Using PBEsol in VASP 6.6.1, we calculate the density of Hf3Ti2N5 (R-3m) at several settings of the biaxial strain in the (0001) plane, looking for the one that gives 11.226 g/cm³ within 0.020 g/cm³. Runs are available at -2.25, -1.5, -0.75 and 0 % and at no other settings.

Our starting point is 0 %, which gives 11.035 g/cm³. It helps to recall that stretching a crystal usually lowers its density. With the value too low, this points us toward −1.5 %, which gives 11.235 g/cm³. This is close enough: −1.5 % gives 11.235 g/cm³, so the target of 11.226 g/cm³ is met after two runs. For the exact value of 11.226 g/cm³, interpolation between the runs suggests about −1.433 %.